I wanted to know at which share of Cl replaced by Br the Debye temperature of RbCl (rock salt) reaches 139.0 K, within 2.0 K. I answered this with calculations using PBEsol in Quantum ESPRESSO. The answer has to come from runs at 0, 25, 50, 75 and 100 %, as I cannot run at any other setting.

A first calculation at 0 % gives 173.4 K. My first run used a setting at one end of the range, and its value came out too high. That leaves only the settings on one side, so I ran 25 % next. It gives 162.7 K. Taking the last two runs and joining them by a straight line gives about 80 % for the target. Running 75 %, the closest available, gives 145.4 K. A straight line through the last two runs reaches the target at about 93 %. The nearest setting available is 100 %, which gives 138.2 K. I accepted this value, since it lies within the tolerance, and made no further runs.